Sought: the biaxial strain in the (0001) plane at which SiGe (P-3m1) has a mean nearest-neighbour distance of 2.4078 Å, within 0.0008 Å. Calculations with Tersoff in LAMMPS 22 Jul 2025. Of all settings, only 0, +1.5, +3 and +4.5 % can be used for runs.

At +4.5 % the value is 2.4117 Å.

Current value: too high. Because stretching a crystal usually moves its atoms apart, the search moves to +3 % and obtains 2.4080 Å. The search is complete after two runs, as this result lies within tolerance.